# Locating a target volume per atom for HfTi2CN2 (P3m1) by varying the biaxial strain in the (0001) plane

The question is at which biaxial strain in the (0001) plane the volume per atom of HfTi2CN2 (P3m1) reaches 10.460 Å³, to within 0.020 Å³. Calculations with GPAW at the PBE level are used to answer it. Calculations are, however, available only at -1, 0, +1 and +2 %, so the answer must be drawn from these settings alone.

At 0 %, the calculation yields 10.611 Å³. -1 % is the setting taken next. The reasoning is straightforward: the value is at present too high, and stretching a crystal usually gives it more volume. At -1 % the calculation gives 10.465 Å³. With the target met to within the tolerance, nothing further is required.